# Locating the biaxial strain in its plane at which ScSbTeSeS (single layer) attains a target effective hole mass

The aim is to find the biaxial strain in its plane that brings the effective hole mass of ScSbTeSeS (single layer) to 0.56 mₑ with a tolerance of 0.01 mₑ. Calculations are carried out at the PBE level in CP2K. The settings considered here are limited to -1, 0, +1 and +2 %.

An initial run at +2 % yields 0.60 mₑ. With the extreme setting yielding an excessive value in the first run, the remaining candidates all lie on a single side. The subsequent calculation at +1 % returns 0.57 mₑ. The result agrees with 0.56 mₑ to within the tolerance, so the search ends here, after two runs in total.